A sequence of runs with MACE-MPA-0 in MACE is carried out to identify the biaxial strain in the (001) plane at which the mean nearest-neighbour distance of SiGeSn2 (P-4m2) equals 2.617 Å within 0.001 Å. The settings considered here are restricted to -1, -0.5, 0, +0.5 and +1 %.

An initial run is made at 0 % and results in 2.614 Å. It is known that stretching a crystal usually moves its atoms apart. With the current value too low, the calculation was therefore repeated at +1 %, which yielded 2.621 Å.

A linear estimate from the last two runs places the target near +0.43 %. The closest setting available is +0.5 %, and it yields 2.617 Å. The required setting is +0.5 %, for which 2.617 Å is found.